Calculations with LDA in VASP determine the strain along [1-100] under uniaxial stress at which Ga4AsN3 (P3m1) has a volume per atom of 13.557 Å³, to within 0.020 Å³. Runs are available only at -3, -1.5, 0, +1.5 and +3 %.

The search begins at 0 %, with a result of 13.377 Å³. The last result was too low. Given that stretching a crystal usually gives it more volume, +3 % is chosen next. It yields 13.560 Å³. The target is 13.557 Å³, and this result is within tolerance. The search ends after two runs.